Using PET-MAD-S 1.6 in UPET, we search for the biaxial strain in the (001) plane that brings the mean nearest-neighbour distance of Ti3NbSi2Ge2 (Pm) to 2.588 Å, accepting any result within 0.002 Å. The calculations can be done at -1.5, 0, +1.5 and +3 % and at no other settings.

The first run, at 0 %, gives 2.569 Å. Our current value was too low. Physics helps here: stretching a crystal usually moves its atoms apart. That fixes the side of the next setting, +1.5 %, and the run there gave 2.581 Å. From a linear estimate through the last two points, the target lies near +2.4 %. We ran the closest available setting, +3 %, and obtained 2.592 Å. The search ends without a match. The target, 2.588 Å, falls between the results for the neighbouring settings +1.5 % and +3 %, and both lie outside the tolerance. We report +3 %, with 2.592 Å, as the closest. A linear interpolation suggests the target would be reached at about +2.5 %.